At which strain along [110] under uniaxial stress does the transverse strain of Co2NiSi6 (I4/mmm) reach -0.4 %, within 0.1 %? Runs with PET-OMAD-S in UPET answer this. The choice is limited to -2, -1, +1 and +2 %, since calculations are possible at these settings and at no others.

Starting at -1 %, the result is 0.3 %. It is known that a crystal that is stretched in one direction usually shrinks across it. Because the current value is too high, the next run used +1 % and obtained -0.4 %. This is within the tolerance. The search is complete after two runs.